The goal is a work function of 4.63 eV, within 0.01 eV, for InNi3 (P6_3/mmc). The setting to adjust is the thickness of a film with (0001) faces, and each run uses optB88-vdW in SIESTA 5.4.2. Before these calculations, the structures had been relaxed with another method, r2SCAN. For this exercise, the available settings are limited to 4.2, 6.2, 8.3 and 10.4 Å.

We start at 6.2 Å and obtain 4.69 eV. The value is too high. One run alone does not tell the direction, so we try 8.3 Å next and get 4.71 eV. The direction has to be reversed, so the next run is at 4.2 Å, which yields 4.63 eV. The target of 4.63 eV is now met within the tolerance, and the search is complete.